## Setting the mean nearest-neighbour distance of NbReTe2S2 (Pmn2_1) by varying the biaxial strain in the (001) plane

Which biaxial strain in the (001) plane gives NbReTe2S2 (Pmn2_1) a mean nearest-neighbour distance of 2.5296 Å, within 0.0006 Å? We address this with r2SCAN+D3(BJ) calculations in VASP 6.6.1. Calculations are available only at -1.2, 0, +1.2 and +2.4 %.

We begin with 0 %, which gives 2.5258 Å. The current result is too low. It is known that stretching a crystal usually moves its atoms apart. This points to +1.2 %, which yields 2.5299 Å. With this result inside the tolerance, the search stops.